Calculations with PET-MAD-S 1.6, carried out in UPET, are used to find the biaxial strain in the (001) plane that brings the in-plane stress of K2LiVS4 (Fddd) to −0.878 GPa, within 0.080 GPa. Calculations are available only at the following settings: -2, -1, +1 and +2 %.

Starting at −1 % yields −0.407 GPa.

So far the result is too high, and more stretching needs more tensile stress. The search therefore moves to −2 %, which gives −0.856 GPa. With that, the result lies within the tolerance, and the search stops after two runs.